Calculations with r2SCAN+D3(BJ) in the unnamed plane-wave code are used to search 11 crystals that contain gallium. The target is a maximum zone-centre phonon frequency without LO shift of 652.8 cm⁻¹, with a tolerance of 10.0 cm⁻¹. One candidate is calculated at a time. Earlier calculations give the mean nearest-neighbour distance for every candidate. The following table lists them.

```json
[
  {"candidate": "GaInO3", "structure": "Cmc2_1", "mean nearest-neighbour distance (Å)": 1.91},
  {"candidate": "ScGaIn2O6", "structure": "R3", "mean nearest-neighbour distance (Å)": 2.02},
  {"candidate": "Sc2GaInO6", "structure": "R3", "mean nearest-neighbour distance (Å)": 2.02},
  {"candidate": "GaS", "structure": "P6_3/mmc", "mean nearest-neighbour distance (Å)": 2.33},
  {"candidate": "ScGaAu2Se4", "structure": "P-3m1", "mean nearest-neighbour distance (Å)": 2.45},
  {"candidate": "Y3Sc4GaN8", "structure": "Pmmm", "mean nearest-neighbour distance (Å)": 2.26},
  {"candidate": "GaCuO2", "structure": "P6_3/mmc", "mean nearest-neighbour distance (Å)": 1.88},
  {"candidate": "ScGaAu2S4", "structure": "P-3m1", "mean nearest-neighbour distance (Å)": 2.33},
  {"candidate": "Ga2InP3", "structure": "I-4m2", "mean nearest-neighbour distance (Å)": 2.39},
  {"candidate": "Ga3AsP2", "structure": "P3m1", "mean nearest-neighbour distance (Å)": 2.36},
  {"candidate": "AgGaS2", "structure": "I-42d", "mean nearest-neighbour distance (Å)": 2.34}
]
```

The choice is guided by a trend. For crystals that contain gallium, those with a larger mean nearest-neighbour distance mostly show a lower maximum zone-centre phonon frequency without LO shift.

We begin with GaS. The result is 366.8 cm⁻¹.

The result lies below the target. We therefore turn to a crystal with a smaller mean nearest-neighbour distance: ScGaIn2O6, at 2.02 Å. Its value is 645.2 cm⁻¹.

This crystal meets the requirement, and the search ends.